# Screening films that contain gallium by ionisation energy

Which of 9 films that contain gallium has an ionisation energy of 5.316 eV, within 0.030 eV? We calculate the ionisation energy one candidate at a time with PBEsol in GPAW. All structures were relaxed with LDA before these calculations. The table below lists the band gap for each candidate, taken from earlier calculations.

| candidate | crystal structure | film | band gap (eV) |
|---|---|---|---|
| GaCuO2(10-10) | P6_3/mmc | 12.7 Å | 0.8 |
| GaCu2BSe4(100) | I-4 | 13.3 Å | 0.3 |
| GaTlSe2(100) | I4/mcm | 15.6 Å | 0.4 |
| GaAlP2(11-20) | P3m1 | 5.7 Å | 1.1 |
| Ga3AlAs4(010) | Cm | 6.0 Å | 0.9 |
| GaSb(110) | zinc blende | 17.1 Å | 0.5 |
| Ga2AsP(11-20) | R3m | 5.8 Å | 0.2 |
| Al2GaP3(11-20) | P3m1 | 3.8 Å | 2.1 |
| Al3GaSbAs3(010) | Cm | 10.2 Å | 0.6 |

Earlier results for films that contain gallium show that those with a larger band gap mostly have a higher ionisation energy. We use this to guide the choice.

1. Al2GaP3(11-20) comes first. Its ionisation energy is 5.794 eV.
2. That is too high, so we take a crystal with a smaller band gap: GaAlP2(11-20), with 1.1 eV. It gives 5.739 eV.
3. The result exceeds the target. Next comes GaSb(110), whose band gap is smaller at 0.5 eV, and it yields 4.488 eV.
4. A straight line through the last two results places the target at a band gap of about 0.9 eV. Among the remaining candidates, Ga3AlAs4(010) comes nearest, with 0.9 eV, and gives 5.306 eV.

With this the target 5.316 eV is reached, and this crystal is our answer. The search uses four runs.